The minimum direct gap of ZnCdSnO4 (Pmma) as a function of strain along [001] under uniaxial stress

The aim here is to find the strain along [001] under uniaxial stress that gives ZnCdSnO4 (Pmma) a minimum direct gap of 1.23 eV, within 0.01 eV. I ran the calculations with r2SCAN in VASP. The available settings are -3, -2, -1 and 0 %. No runs are possible between or beyond these values.

I began with a run at 0 % and got 1.15 eV. Starting from the extreme setting gave a result below the target, so there was only one direction left to go. I moved to −2 %, and the result was 1.23 eV. Since this lies within the tolerance, no further runs were needed. The search took two runs in total.